At which strain along [001] under uniaxial stress does the band gap of YSc2GaN4 (C2/m) come to 0.88 eV, within 0.01 eV? This is determined with r2SCAN in VASP. The geometries were taken from an earlier relaxation with PBEsol. No settings other than -3.6, -2.4, -1.2 and 0 % were considered in the runs.

At -2.4 %, the first run yields 0.73 eV. As the result is too low and its dependence on the setting is not yet known, 0 % is tried as a second point. It yields 0.88 eV. With this, the tolerance is satisfied. In total, two runs were made.